The question here is which of 14 crystals of space group Imm2 that contain phosphorus has a volume per atom of 26.7 Å³, within 0.4 Å³. We calculate the volume per atom for one candidate at a time with PET-OMat-S+D3(BJ) in UPET 0.3.1. The mean atomic mass is already known for every candidate, as listed below.

| candidate | mean atomic mass (u) |
|---|---|
| AlIn2P3 | 58.26 |
| Al6GaAs6P | 50.87 |
| AuSi2P3 | 57.68 |
| AlB3P4 | 22.91 |
| AlGa2P3 | 43.23 |
| In3AsP2 | 80.22 |
| GaB3P2N2 | 24.01 |
| Al2InAsP2 | 50.94 |
| Al5AsP4 | 33.37 |
| AgSi2P3 | 42.83 |
| Al3AsP2 | 36.30 |
| Al5P4N | 27.28 |
| Ga4PN3 | 43.99 |
| CuSi2P3 | 35.44 |

To choose among the candidates, we lean on earlier results for crystals of space group Imm2 that contain phosphorus. In those, a higher mean atomic mass mostly came with a larger volume per atom. We start with AlGa2P3, which gives 20.2 Å³. Too low, so the next candidate should have a higher mean atomic mass. We take In3AsP2 (80.22 u) and get 26.5 Å³. So this crystal matches within the tolerance, and the search stops here.